The question is which of 8 crystals that contain bismuth has a density of states near the Fermi level of 0.56 states/eV per atom to within 0.01 states/eV per atom. The density of states near the Fermi level is obtained candidate by candidate from WC calculations in Elk 10.4.9. The crystal structures had been relaxed beforehand with a different method, PBE. Each candidate's mean atomic mass is known already. These values are listed below.

| candidate | mean atomic mass (u) |
|---|---|
| PbBi (R-3m) | 208.09 |
| PbBi (P4/mmm) | 208.09 |
| SnBi (I-4m2) | 163.84 |
| SnBi (R-3m) | 163.84 |
| SnBi (NiAs type) | 163.84 |
| Cd2BiCl (P-6m2) | 117.31 |
| SnBi (Cmce) | 163.84 |
| GaBiN2 (R-3m) | 76.68 |

To decide which candidate to try, we rely on earlier results for crystals that contain bismuth, in which those with a higher mean atomic mass mostly also have a higher density of states near the Fermi level. Beginning with SnBi (I-4m2), we find a density of states near the Fermi level of 0.54 states/eV per atom. The value is too low. A higher mean atomic mass should help, so we take PbBi (R-3m), whose mean atomic mass is 208.09 u, and obtain 0.56 states/eV per atom. The search is thus finished after two runs, since this crystal is the one we set out to find.